Which of 9 crystals of space group Cmmm has a static permittivity of 33.99, within 0.80? We compute the static permittivity one candidate at a time with PBEsol in VASP.

The minimum direct gap of each candidate is known from earlier calculations and listed below.

| candidate | minimum direct gap (eV) |
|---|---|
| Hf2GeSnO8 | 1.9 |
| ZrGe3O8 | 1.8 |
| HfSiGe2O8 | 2.3 |
| TiSn3O8 | 2.0 |
| GeTeO4 | 1.6 |
| TiSi3O8 | 1.7 |
| TiGe3O8 | 1.8 |
| Si3SnO8 | 3.3 |
| SiGe3O8 | 2.2 |

For crystals of space group Cmmm, earlier results mostly pair a larger minimum direct gap with a lower static permittivity, and this guides the search.

The search begins with TiSn3O8, at 20.85. Since the value is too low, we pick ZrGe3O8 with its smaller minimum direct gap (1.8 eV) and obtain 33.77. The target, 33.99, is met within tolerance, so the search ends with this crystal after two runs.